**Searching among crystals of four elements for a crystal with a chosen minimum direct gap**

Among 14 crystals of four elements, one with a minimum direct gap of 0.427 eV within 0.080 eV is sought. The calculations use PW91 in GPAW 26.7.0, one candidate at a time. The crystal structures used here had been relaxed beforehand with LDA. The table gives the known mean atomic mass of every candidate.

| candidate | mean atomic mass (u) |
|---|---|
| ZnCdHgTe3 (Imm2) | 127 |
| Li2In2Se3S (C2) | 64 |
| AlGa4InN6 (Cm) | 42 |
| ZnIn2SiO6 (I4/m) | 42 |
| Mg3Cd4HgTe8 (Pm) | 109 |
| Sc2ZnSiO6 (I4/m) | 28 |
| Sr2MgWO6 (I4/m) | 48 |
| ZnCdHgSe3 (Imm2) | 103 |
| Mg3Cd4HgS8 (Pm) | 61 |
| NaTaSO2 (P4/mmm) | 54 |
| Sc3AlIn2N6 (C2/m) | 40 |
| Zn4CdSnO6 (R3) | 49 |
| Al3Ga3Sb5P (P3m1) | 77 |
| ZnCdHgS3 (Imm2) | 79 |

For crystals of four elements, earlier results indicate that minimum direct gap mostly falls where mean atomic mass is higher. The search uses this to pick candidates.

For the first candidate, Zn4CdSnO6, the minimum direct gap comes out at 1.710 eV. Since the result is above the target, Mg3Cd4HgTe8 is chosen next for its higher mean atomic mass of 109 u. Its result is 0.970 eV. Too high. Next is ZnCdHgTe3, whose mean atomic mass of 127 u is higher, with a result of 0.414 eV. That matches 0.427 eV closely enough, so the search stops after three runs.